## Searching crystals that contain indium for a given band gap

Let's find a crystal among 8 crystals that contain indium whose band gap is 4.254 eV, within 0.070 eV. We run Quantum ESPRESSO with PBE+D3(BJ) on one candidate at a time. One thing to keep in mind is that the structures were relaxed with PBEsol before these calculations were done. The table below gives the mean atomic mass of each candidate, which we know in advance.

```
candidate    structure  mean atomic mass (u)
AlInSe3            R32                  75.7
InF3              R-3c                  43.0
Ga2InSbAs2        P3m1                  87.6
InN           wurtzite                  64.4
AlGa4In2P7        Imm2                  53.7
Ga3InSbAs2P         Pm                  78.3
AlIn3O6             R3                  46.7
GaInBiP           P3m1                 106.1
```

We can use a trend from earlier results: among crystals that contain indium, when the mean atomic mass goes up, the band gap mostly goes down. So when the band gap should be smaller, we pick a candidate whose mean atomic mass is higher. We begin with AlIn3O6. The calculation gives 1.832 eV. With the value below the target, InF3 is tried next for its lower mean atomic mass of 43.0 u. The result is 4.291 eV. That settles it: this is the crystal we were looking for, found after two runs.